Which of 11 films with (110) faces that contain silicon has a work function of 4.23 eV, within 0.02 eV? The work function is calculated with r2SCAN in VASP, one candidate at a time.

The mean nearest-neighbour distance of the candidates, from earlier calculations, is as follows.

| candidate | crystal structure | film | mean nearest-neighbour distance (Å) |
|---|---|---|---|
| CoNiSiGe(110) | Pmm2 | 6.7 Å | 2.316 |
| WMoSi4(110) | P4/mmm | 6.8 Å | 2.542 |
| TiTaSi4(110) | F222 | 6.2 Å | 2.437 |
| Hf2Ni3Si4(110) | Cmce | 4.8 Å | 2.337 |
| NiPtSi2(110) | P4mm | 9.2 Å | 2.337 |
| FeSi2(110) | fluorite | 7.6 Å | 2.310 |
| NiIrSiGe(110) | Pmm2 | 6.8 Å | 2.374 |
| TiTaSi2Ge2(110) | F222 | 8.5 Å | 2.534 |
| NiPdSi2(110) | Pmm2 | 9.1 Å | 2.342 |
| MgIr2Si(110) | Heusler | 6.3 Å | 2.532 |
| RuMoSi(110) | half-Heusler | 10.2 Å | 2.441 |

For films with (110) faces that contain silicon, earlier results show that mean nearest-neighbour distance and work function mostly move in opposite directions: a larger mean nearest-neighbour distance usually means a smaller work function. The choice follows from this.

The first candidate is MgIr2Si(110), with a work function of 4.42 eV. This is too high, so the next candidate should have a larger mean nearest-neighbour distance: WMoSi4(110), with 2.542 Å. It gives 4.24 eV. Its value matches the target of 4.23 eV within the tolerance, and the search stops after two runs.